To find the thickness of a film with (110) faces at which the surface energy of AlIr (CsCl type) comes to 2.309 J/m² (within 0.005 J/m²), I ran PET-MAD-S 1.6 calculations in UPET. Settings other than 6.3, 8.5, 10.6 and 12.7 Å could not be run, so only those values are covered.

Starting at 12.7 Å, the result is 2.201 J/m². With the first run at the end of the range already too low, the search could only move one way. Running 8.5 Å gave 2.248 J/m².

Since the change was in the right direction but too small, 6.3 Å comes next, with 2.308 J/m². So 6.3 Å does it, giving 2.308 J/m², within range of 2.309 J/m², after three runs.